The question was which of 13 crystals that contain titanium had a Debye temperature of 869.2 K, within 20.0 K. The Debye temperature was calculated for one candidate at a time with PBEsol in the unnamed code. Before the search, the volume per atom of every candidate was available from earlier work, and these values were tabulated as follows.

```json
[
  {"candidate": "TiMo2CN2 (P-6m2)", "volume per atom (Å³)": 9.8},
  {"candidate": "TiMo2B6 (R-3m)", "volume per atom (Å³)": 8.5},
  {"candidate": "Ti2Co3Pt2Ir (C2/m)", "volume per atom (Å³)": 13.0},
  {"candidate": "TiNb2N3 (Cmcm)", "volume per atom (Å³)": 10.1},
  {"candidate": "Ti4Al3Si5 (Cm)", "volume per atom (Å³)": 14.6},
  {"candidate": "ScTi2N (P6_3/mmc)", "volume per atom (Å³)": 14.6},
  {"candidate": "TiAlCoCu (P4mm)", "volume per atom (Å³)": 12.7},
  {"candidate": "Ti2CuMo (Heusler)", "volume per atom (Å³)": 14.5},
  {"candidate": "TiTaAlW (F-43m)", "volume per atom (Å³)": 16.0},
  {"candidate": "TiWC2 (Pmm2)", "volume per atom (Å³)": 10.4},
  {"candidate": "ZrHfTi2N4 (I-4m2)", "volume per atom (Å³)": 10.6},
  {"candidate": "TiWN (R3m)", "volume per atom (Å³)": 11.9},
  {"candidate": "HfTiPC (P3m1)", "volume per atom (Å³)": 13.6}
]
```

Earlier results for crystals that contain titanium showed that those with a larger volume per atom mostly had a lower Debye temperature, and this guided the choice of candidates.

The search began with TiNb2N3, which gave 769.2 K. The value fell short of the target, and TiMo2B6, whose volume per atom of 8.5 Å³ was smaller, was calculated next. It gave 876.1 K. The search therefore ended with this crystal, which came within the tolerance of the target.